## A search among crystals that contain boron for a chosen mean nearest-neighbour distance

We looked for a crystal with a mean nearest-neighbour distance of 1.748 Å, within 0.030 Å, among 10 crystals that contain boron. Each candidate was calculated in turn with MACE-MPA-0 in MACE. Before the search, the mean atomic mass of every candidate was available. These values are listed in the table that follows.

| candidate | mean atomic mass (u) |
|---|---|
| InB4Sb5 (R3m) | 77 |
| SnPbB2O6 (R-3) | 44 |
| ScBS3 (R-3c) | 30 |
| Al3BN4 (P-43m) | 18 |
| YB5C (P4mm) | 22 |
| ReMoB2 (P2/c) | 76 |
| Al2B2AsPN2 (P3m1) | 26 |
| K3TaNb2B2O12 (Amm2) | 35 |
| Fe6Ge2B (P-62m) | 55 |
| BC2N (Pmm2) | 12 |

Previous results had indicated that, among crystals that contain boron, a higher mean atomic mass usually meant a larger mean nearest-neighbour distance, and candidates were chosen with this in view.

Starting with ReMoB2, the calculation gave 2.059 Å.

As the value was above the target, Fe6Ge2B was calculated next, having a lower mean atomic mass, 55 u. It gave 2.272 Å.

The result for Fe6Ge2B moved away from the target, against the rule of thumb, so the mean atomic mass was not all that counted. The search went on. As the value was above the target, BC2N was calculated next, having a lower mean atomic mass, 12 u. It gave 1.559 Å.

A straight line through the two most recent results met the target at a mean atomic mass of about 23 u. Since YB5C came nearest with 22 u, it was taken next and gave 1.790 Å.

By a linear estimate through the last two results, the target lay at a mean atomic mass of about 20 u. Of those not yet calculated, Al3BN4, at 18 u, came closest. It gave 1.751 Å.

It was thus the crystal that had been looked for, with a result matching the target of 1.748 Å.